Using VASP with r2SCAN, we calculate the effective electron mass of 10 crystals with the Heusler structure one at a time, until one reaches 0.34 mₑ within 0.01 mₑ. For each candidate, the band gap from earlier calculations is as follows.

| candidate | band gap (eV) |
|---|---|
| CsK2P | 1.76 |
| Ca2AuP | 0.58 |
| Sr2AuP | 0.83 |
| Cs2BrCl | 5.55 |
| RbLi2Sb | 1.62 |
| NaLi2P | 1.95 |
| Ba2AuP | 0.90 |
| Ca2AuN | 0.47 |
| CsLi2Sb | 1.13 |
| NaLi2As | 1.67 |

The choice is guided by earlier results for crystals with the Heusler structure: where the band gap is larger, the effective electron mass is mostly larger as well.

We start with Ca2AuN, which gives 0.17 mₑ. The value lies below the target. Next is NaLi2P, whose band gap of 1.95 eV is larger, and it gives 0.32 mₑ. Below target, so we choose a larger band gap. Cs2BrCl (5.55 eV) gives 0.34 mₑ. The search is therefore over: this crystal meets 0.34 mₑ.